Finding the strain along [010] under uniaxial stress at which NbRuO4 (Cmmm) reaches a given volume per atom

Calculations with MACE-MPA-0 in MACE 0.3.16 are used to find a strain along [010] under uniaxial stress for NbRuO4 (Cmmm). At that setting, the volume per atom should equal 11.57 Å³ within 0.02 Å³. Calculations are available only at the following settings: -2.4, -1.2, 0, +1.2 and +2.4 %.

We begin at +2.4 %. The result is 11.84 Å³. The current value is too high. We recall that stretching a crystal usually gives it more volume. This points to 0 % as the next setting, and the calculation gives 11.67 Å³.

The last two runs define a straight line. It meets the target at roughly -1.4 %. The closest setting available is -1.2 %, with a result of 11.58 Å³. The result is close enough to 11.57 Å³. The search is complete after three runs.